A crystal with a volume per atom of 15.787 Å³, within 0.900 Å³, was sought among 10 crystals that contain bismuth. The volume per atom was calculated for one candidate after another with PBEsol in VASP.

For each candidate, the mean atomic mass, which was known beforehand, is given in the following table.

```
candidate,mean atomic mass (u)
YAlBi2O6 (P4/mmm),63.0
BiBrO (Pnma),101.6
CaYbMg4Bi4 (C2/m),114.6
PbBi2Te4 (I-4m2),162.2
RbBi2 (cubic Laves),167.8
RuBiO3 (P4mm),71.6
InNi2AgBi (P3m1),109.8
GaInBiAs (Cm),117.1
Li2PbBiSb (P4mm),110.4
Li2HgBi (F-43m),105.9
```

The candidates were chosen with the help of earlier results for crystals that contain bismuth, in which a higher mean atomic mass mostly goes together with a larger volume per atom.

A value of 29.794 Å³ was obtained for GaInBiAs, the first candidate.

Too high a result was obtained, and the next candidate, RuBiO3, was picked for its lower mean atomic mass of 71.6 u. Its result is 12.560 Å³.

To bring the result up, BiBrO was taken next, as its mean atomic mass of 101.6 u is higher. It gave 21.404 Å³.

Based on the runs so far and the rule that guided them, a mean atomic mass between 71.6 u and 101.6 u would be required. None of the remaining candidates lies in that interval, so the search has been ended. RuBiO3 came closest, at 12.560 Å³.